Tuning the strain normal to the plane of TlTe (I4/mcm) by biaxial strain in the (100) plane

This section determines the biaxial strain in the (100) plane for which TlTe (I4/mcm) has a strain normal to the plane of 2.48 %, with a tolerance of 0.20 %. The calculations were done with VASP at the PBE level. Permitted settings for the runs: -2, -1, +1 and +2 %.

A first calculation at -1 % yields 1.07 %.
A crystal that is stretched in a plane usually gets thinner across it, and the value so far is too low. The next run accordingly uses -2 % and yields 2.36 %.
This is within the tolerance, and the search ends.